Which of 11 films with (110) faces has an electron affinity of 4.16 eV, within 0.10 eV? The electron affinity is calculated with r2SCAN in GPAW, one candidate at a time. The mean nearest-neighbour distance of each candidate is known from earlier calculations and is listed below.

| candidate | crystal structure | film | mean nearest-neighbour distance (Å) |
|---|---|---|---|
| VCoSi(110) | half-Heusler | 11.4 Å | 2.2813 |
| SrMgSe2(110) | P4/mmm | 8.9 Å | 2.8116 |
| BP(110) | zinc blende | 6.4 Å | 1.9132 |
| Al7As5N2(110) | – | 14 Å, N at the surface | 2.2338 |
| AlSb(110) | zinc blende | 11.0 Å | 2.6548 |
| CaSe(110) | rock salt | 6.2 Å | 2.9200 |
| CsNa2Bi(110) | Heusler | 11.5 Å | 3.3438 |
| Si2GeC(110) | I-42d | 8.8 Å | 1.9975 |
| AlAs(110) | zinc blende | 12.1 Å | 2.4392 |
| Cs2IBr(110) | P4/mmm | 9.3 Å | 3.7698 |
| SrC2(110) | I4/mmm | 5.8 Å | 1.7628 |

As a guide, earlier data on films with (110) faces show that the electron affinity is mostly smaller for those whose mean nearest-neighbour distance is larger.

Candidate 1 is BP(110), and the result is 5.09 eV.

The value lies above the target, so VCoSi(110), whose mean nearest-neighbour distance is larger at 2.2813 Å, is calculated next. It gives 4.43 eV.

Linear estimation from the last two results places the target near a mean nearest-neighbour distance of 2.4319 Å. The closest remaining candidate is AlAs(110), at 2.4392 Å, which gives 4.23 eV.

This lies inside the tolerance, which identifies this crystal as the one sought.